A density of 6.8 g/cm³, with a tolerance of 0.3 g/cm³, is to be found among 11 crystals of space group Cmmm. Each candidate is calculated separately with PET-OMat-S in UPET 0.3.1.

The mean atomic mass is already known for every candidate and is listed below.

| candidate | mean atomic mass (u) |
|---|---|
| CuPd3 | 95.70 |
| Cs3RbCl4 | 78.25 |
| Pt2PbO3 | 107.56 |
| TiNbS4 | 44.84 |
| NbWSi4 | 64.85 |
| WTeO6 | 50.93 |
| CoNi2Si6 | 38.31 |
| Al8Ni5Cu2Ru | 46.09 |
| Zr3Nb2WN6 | 60.61 |
| Sn4TeSe3 | 104.92 |
| CuIr | 127.88 |

Since earlier results for crystals of space group Cmmm show that a higher density is mostly found together with a higher mean atomic mass, the candidates were chosen accordingly. A first calculation for Zr3Nb2WN6 yields 8.8 g/cm³. As the result is above the target, TiNbS4 was chosen next for its lower mean atomic mass (44.84 u). This gives 3.7 g/cm³. From a straight line through the two most recent results, a mean atomic mass of about 54.43 u is expected to meet the target. WTeO6, with 50.93 u, is nearest among those left and yields 5.6 g/cm³. The search is concluded without a match. Based on the results so far and the selection rule used, the sought crystal should have a mean atomic mass between 50.93 u and 60.61 u, but none of the untried candidates falls in that range. The closest result, 5.6 g/cm³, was obtained for WTeO6.